Finding the biaxial strain in the (100) plane that gives AlGaIn2As4 (Pmm2) a chosen density

The question here is at which biaxial strain in the (100) plane the density of AlGaIn2As4 (Pmm2) reaches 5.173 g/cm³, within 0.008 g/cm³. We answer it with PBEsol calculations in VASP. The settings we can run are -2.4, -1.6, -0.8 and 0 %, and those are the only ones available to us.

A first run at 0 % gives 5.122 g/cm³. The value so far is too low. We know that stretching a crystal usually lowers its density, so the next setting should be on the side this points to. That is -1.6 %, and it gives 5.230 g/cm³. From the last two runs, a linear estimate says about -0.76 %. We go to -0.8 %, as close as we can get, and the result is 5.176 g/cm³. This result is close enough to the target of 5.173 g/cm³, which ends the search.